### Search for the biaxial strain in the (010) plane that gives TaNbIn2O8 (P2) a target mean nearest-neighbour distance

The question is at which biaxial strain in the (010) plane the mean nearest-neighbour distance of TaNbIn2O8 (P2) reaches 1.9663 Å, within 0.0008 Å. Calculations with PET-OMAD-S in UPET answer it. Only the settings -1.5, -0.75, 0, +0.75 and +1.5 % are available for runs.

The first run is made at 0 %. It gives 1.9606 Å. The current value is too low. It is known that stretching a crystal usually moves its atoms apart. The next setting is chosen on that basis. The run uses +0.75 %. It gives 1.9644 Å. The direction was right. The step was too short. A run at +1.5 % follows and gives 1.9685 Å. The settings +0.75 % and +1.5 % are neighbours in the range. The target of 1.9663 Å lies between their results. Neither result is within the tolerance. The closer one is +0.75 %, with 1.9644 Å. A straight line between the two results reaches the target at about +1.10 %.